Aim: find the strain along [1-100] under uniaxial stress at which SiGe (P3m1) has a volume per atom of 21.15 Å³, within 0.01 Å³, using Tersoff in LAMMPS. Runs are possible only at -1.5, -1, -0.5 and 0 %.

The search starts at −1.5 %, which gives 21.10 Å³. The current result is too low. This points to −1 %, because stretching a crystal usually gives it more volume, and the run at −1 % gives 21.16 Å³. The target, 21.15 Å³, is reached within tolerance, so the search ends here after two runs.